Which of the crystals that contain nitrogen meets a target band gap

Among 8 crystals that contain nitrogen, one with a band gap of 3.36 eV within 0.07 eV is the goal. We compute the band gap candidate by candidate with PBE+rVV10L in VASP. The table below collects the mean nearest-neighbour distance of every candidate, taken from earlier calculations.

```
candidate  structure  mean nearest-neighbour distance (Å)
LuSbN2F2       P-4m2                                2.105
TaNbN2         P-6m2                                2.210
Ge3N4          I-43d                                1.860
Hf2MoCN2        P3m1                                2.191
HfSi5N8          I-4                                1.764
TaNbN2          Pmm2                                2.225
AlBAsN           R3m                                1.800
AlGa2SbN4      P-42m                                1.989
```

The search draws on a trend among crystals that contain nitrogen: in earlier results, those with a larger mean nearest-neighbour distance mostly show a smaller band gap.

1. First in line is Ge3N4, with a calculated band gap of 1.68 eV.
2. That is too low, so the next candidate has a smaller mean nearest-neighbour distance: HfSi5N8, at 1.764 Å. It gives 3.36 eV.

At 3.36 eV, HfSi5N8 lies close enough to 3.36 eV, and two runs complete the search.